### Target density of TiAl3O6 (R3) and the corresponding biaxial strain in the (0001) plane

A density of 4.075 g/cm³, within 0.006 g/cm³, was sought for TiAl3O6 (R3) by varying the biaxial strain in the (0001) plane. All runs were performed with PBEsol in VASP. The settings available for the runs are limited to 0, +0.75, +1.5 and +2.25 %.

The search was begun at 0 %, where 4.117 g/cm³ was obtained. The result up to this point was too high. This, together with the fact that stretching a crystal usually lowers its density, led to +0.75 % being calculated next, and 4.077 g/cm³ was obtained. The value agrees with the target of 4.075 g/cm³ within the tolerance, and the search was therefore stopped after two runs.